A Young's modulus of 184.23 GPa is wanted, within 10.00 GPa. The candidates are 10 crystals that contain silicon. Each is calculated in turn, with rigid-ion Morse in LAMMPS 22 Jul 2025. Earlier calculations give the following values of mean nearest-neighbour distance for the candidates.

```
candidate	mean nearest-neighbour distance (Å)
SiGe3O8 (C2/m)	1.8559
SiO2 (P4_2/mnm)	1.8118
TiSiSn2O8 (Immm)	1.8922
Zn4SiGeO8 (I-4)	1.7473
Si3GeO8 (C2)	1.6061
MgZnSi2GeO8 (Cm)	1.7074
Zr2SiSnO8 (P-1)	1.9301
TiSi2GeO8 (Immm)	1.8381
ZnSiO3 (R-3)	1.7517
Mg3NiSi2O8 (Pmc2_1)	1.7351
```

The choice is guided by earlier results for crystals that contain silicon. In these, a larger mean nearest-neighbour distance mostly went with a higher Young's modulus. The search begins with SiGe3O8. It gives 401.36 GPa. The result is too high. A smaller mean nearest-neighbour distance is therefore sought. MgZnSi2GeO8 is chosen (1.7074 Å), and it gives 210.19 GPa. Too high a value is found. Next comes Si3GeO8, whose mean nearest-neighbour distance is smaller, at 1.6061 Å. The result is 43.57 GPa. The search ends without a match. From the results so far and the search rule, the wanted crystal should have a mean nearest-neighbour distance between 1.6061 Å and 1.7074 Å. No untried candidate falls in this range. The closest result was obtained for MgZnSi2GeO8, at 210.19 GPa.